# Finding the strain along [001] under uniaxial stress that gives InNi2Sb (Pmn2_1) a chosen density of states near the Fermi level

The question here is at which strain along [001] under uniaxial stress the density of states near the Fermi level of InNi2Sb (Pmn2_1) reaches 0.42 states/eV per atom, to within 0.01 states/eV per atom. We answer it with r2SCAN calculations in VASP. Structures were not relaxed in these runs but taken from a prior relaxation with PBEsol. The runs are restricted to -4.5, -3, -1.5 and 0 %. No other settings can be used.

The search begins with a run at 0 %, giving 0.36 states/eV per atom. With the first run at the end of the available range and its result too low, the search can only move one way. Next is -1.5 %, which gives 0.39 states/eV per atom. From a straight line through the last two runs, the target should lie near -3.0 %. A run at -3 %, the nearest setting on offer, gives 0.42 states/eV per atom. That is within the tolerance, and the search is complete.